**Which biaxial strain in the (010) plane gives MgCdF4 (Cmmm) the band gap we want?**

Using PBEsol in GPAW 26.7.0, I look for the biaxial strain in the (010) plane at which the band gap of MgCdF4 (Cmmm) equals 4.20 eV, within 0.02 eV. For this exercise, runs are possible at -3, -1.5, 0, +1.5 and +3 % only.

At +3 %, the first result is 3.84 eV. Because the first setting was already the last one available in its direction, a value that is too low leaves me with one side to search. I pick +1.5 % and obtain 3.95 eV.

By a straight line through the two most recent points, the target lies at about -1.9 %. At -1.5 %, the closest setting I can use, I get 4.19 eV. The result lies within the tolerance, so I am done after three runs.